This entry identifies which of 17 crystals that contain sodium has a Debye temperature of 356.7 K, within 10.0 K. It calculates the Debye temperature for one candidate at a time with MACE-MPA-0+D3(BJ) in MACE.

Earlier calculations give the volume per atom of each candidate, as the following table lists.

| candidate | volume per atom (Å³) |
|---|---|
| Na2InH4ClO4 (P4/nmm) | 13.48 |
| NaAgO (P4/mmm) | 15.45 |
| NaTaSO2 (P4/mmm) | 15.47 |
| KNaTa2O6 (R3) | 14.16 |
| Na2Al2SeS3 (C2) | 22.54 |
| NaLiS2 (P-6m2) | 18.42 |
| Na2BiSbO6 (R3) | 13.64 |
| NaNbO3 (R-3) | 13.01 |
| NaLiY2S4 (P1) | 20.63 |
| NaN3 (R-3m) | 15.42 |
| Na2ZnSnO4 (P-1) | 11.58 |
| Na2InAgO2 (I4mm) | 16.74 |
| NaAl2AgSe4 (I-4) | 24.86 |
| NaLiIn2Se4 (I-4) | 27.82 |
| NaTaO3 (R-3) | 12.96 |
| Na4TiZn2SnSe6S2 (Cm) | 24.14 |
| Na2ZnSnO4 (P1) | 11.62 |

In earlier results for crystals that contain sodium, the Debye temperature is mostly lower when the volume per atom is larger. The candidates are chosen with this in mind.

1. The search starts with NaAl2AgSe4, whose Debye temperature comes out at 164.0 K.
2. The value is too low, so Na2InAgO2, with a smaller volume per atom of 16.74 Å³, comes next and gives 171.3 K.
3. The result falls short of the target. The search moves to a smaller volume per atom and takes Na2ZnSnO4 (P1) (11.62 Å³), which gives 480.8 K.
4. A straight line through the last two results reaches the target at a volume per atom near 13.67 Å³. Nearest among those left is Na2BiSbO6 (13.64 Å³), with a result of 349.3 K.

The crystal therefore fits the target, which ends the search.